We next determine the strain along [0001] under uniaxial stress that gives BaCl2 (P-62m) a minimum direct gap of 4.36 eV, within 0.01 eV, through a series of PBEsol calculations in FLEUR MaX-R8.1. Runs are available at -3, -2, -1 and 0 % and at no other settings.

The first run, at -3 %, gives 4.24 eV. Because the first run was already at a limit of the range and came out too low, the remaining choices all fall on one side. -2 % was next in line and produced 4.30 eV. From a straight line through the last pair of results, the target should be reached near -1.0 %. The nearest setting available to us is -1 %, and it yields 4.36 eV. With 4.36 eV at -1 %, the target of 4.36 eV is met. The search took three runs.